Search among crystals that contain lithium for a specified value of the maximum zone-centre phonon frequency without LO shift

Calculations with r2SCAN in GPAW are used to find, among 12 crystals that contain lithium, a crystal whose maximum zone-centre phonon frequency without LO shift equals 335.75 cm⁻¹ to within 7.00 cm⁻¹. Only one candidate is calculated at a time.

The volume per atom of each candidate, known from earlier calculations, is listed in the following table.

| candidate | volume per atom (Å³) |
|---|---|
| Li2InNi (F-43m) | 14.64 |
| Li2InCd (F-43m) | 18.92 |
| LiMgSb (half-Heusler) | 21.22 |
| LiPd (WC type) | 13.86 |
| NaLi2Pb (Heusler) | 21.37 |
| LiIn (Fd-3m) | 19.77 |
| LiAg2Sb (Heusler) | 19.07 |
| LiMgHg (half-Heusler) | 21.28 |
| Li3Pb (Fm-3m) | 18.64 |
| Li2CdPb (Heusler) | 19.69 |
| LiBiSe2 (P4mm) | 25.37 |
| Li2CuSn (F-43m) | 15.44 |

Candidates were chosen with reference to earlier results for crystals that contain lithium, which show that a larger volume per atom mostly goes with a lower maximum zone-centre phonon frequency without LO shift.

A first calculation is performed for NaLi2Pb and yields a maximum zone-centre phonon frequency without LO shift of 279.39 cm⁻¹.

This result is too low, so a crystal with a smaller volume per atom is taken next: Li2InCd, with a volume per atom of 18.92 Å³. It gives 313.79 cm⁻¹.

From a linear estimate, a volume per atom of about 17.36 Å³ is expected to give the target. The calculation is therefore performed for Li3Pb (18.64 Å³), the closest remaining candidate, giving 338.80 cm⁻¹.

As this value lies within the tolerance of the target, the search among the crystals was concluded with this candidate.